Among 8 crystals that contain tin, a band gap of 4.833 eV (tolerance 0.080 eV) is sought. Each candidate is calculated in turn with DD-PBE0 using VASP. The structures used here come from an earlier relaxation with HSE06.

Each candidate's mean atomic mass is available in advance, as listed here.

| candidate | structure | mean atomic mass (u) |
|---|---|---|
| ZrSnPb2O6 | P4/mmm | 72.0 |
| SiSn | P6_3mc | 73.4 |
| SnPbO3 | I4/mcm | 74.8 |
| SrSnO3 | Imma | 50.9 |
| ZrGe2SnO6 | P4/mmm | 45.1 |
| CaSn2O5 | C2/c | 44.7 |
| TiSnO4 | I-4m2 | 38.4 |
| Sr2ZrSnO6 | P4/mmm | 48.1 |

Earlier results for crystals that contain tin show that those with a higher mean atomic mass mostly have a smaller band gap. This guides the choice.

Starting with ZrSnPb2O6 gives a band gap of 3.525 eV.

Since the value is below the target, a candidate with a lower mean atomic mass follows: Sr2ZrSnO6, at 48.1 u. Result: 4.870 eV.

This is the crystal that was looked for, after two runs.